Which share of Se replaced by S gives PbSe (rock salt) a density of 8.39 g/cm³? The tolerance is 0.03 g/cm³. Runs with LDA in Quantum ESPRESSO settle this. Each run must use one of the settings 0, 25, 50, 75 and 100 %.

Starting at 100 % gives a value of 7.96 g/cm³. The first setting tried was the outermost one available. The value it produced was too low. Only one direction is left open. The next run uses 50 % and returns 8.32 g/cm³.

More of the same change is needed. At 0 % the value is 8.63 g/cm³. Between 0 % and 50 % the value passes the target. The setting 25 % is tried next. It yields 8.48 g/cm³. The settings 25 % and 50 % are neighbours among those available. The target of 8.39 g/cm³ lies between their results. Neither result is within the tolerance. The closer of the two is 50 %, with 8.32 g/cm³. A straight line between the two results reaches the target at about 39 %.

Table of runs, in order of calculation:

| share replaced (%) | density (g/cm³) |
|---|---|
| 100 | 7.96 |
| 50 | 8.32 |
| 0 | 8.63 |
| 25 | 8.48 |